The task is to find, among 13 crystals that contain niobium, a crystal with a formation energy of -0.5746 eV/atom, give or take 0.1000 eV/atom. We compute the candidates one by one with LDA in VASP.

The table lists the known mean atomic mass of every candidate.

| candidate | structure | mean atomic mass (u) |
|---|---|---|
| ZrTaNb2W2 | Pmma | 138 |
| Ba2HfNbO6 | P4/mmm | 64 |
| NbWMo2 | P2/m | 117 |
| Nb5CN4 | R-3m | 53 |
| NbMoAs2 | Imm2 | 85 |
| TiNbO4 | Cmmm | 34 |
| TaNb2WO8 | Cmm2 | 57 |
| TaNbV2O8 | Pm | 42 |
| Nb5Si3 | P6_3/mcm | 69 |
| Sc2TaNbO8 | P2 | 41 |
| NbVIn2O8 | P2 | 42 |
| NbPbO3 | cubic perovskite | 70 |
| Hf2NbCr2N5 | R3m | 62 |

Earlier results show a trend for crystals that contain niobium. A higher mean atomic mass usually comes with a higher formation energy. We choose candidates with this in mind. The search begins with ZrTaNb2W2. The result is 0.0167 eV/atom. Above target. NbWMo2 has a lower mean atomic mass, 117 u, and gives -0.0610 eV/atom. Too high. Next is NbMoAs2, whose mean atomic mass is lower, at 85 u. The result is -0.5299 eV/atom. This crystal fits, and the search is done after three runs.